## HfSeS (P3m1) and biaxial strain in the (0001) plane: a step-by-step search for a wanted mean nearest-neighbour distance

This search asks which biaxial strain in the (0001) plane gives HfSeS (P3m1) a mean nearest-neighbour distance of 2.5771 Å, with a tolerance of 0.0020 Å. The answer comes from a series of calculations with r2SCAN+D3(BJ) in VASP. Only -1.5, 0, +1.5 and +3 % are available as settings for the runs, and any answer must be chosen from among them.

A first run at 0 % gives us 2.5879 Å. Since the result so far is too high and since stretching a crystal usually moves its atoms apart, the sensible next step is -1.5 %. Running it gives 2.5758 Å. That result is close enough to the target, 2.5771 Å, and the search ends after two runs. Interpolating between the calculated points, we estimate that the value would be exactly 2.5771 Å at roughly -1.34 %.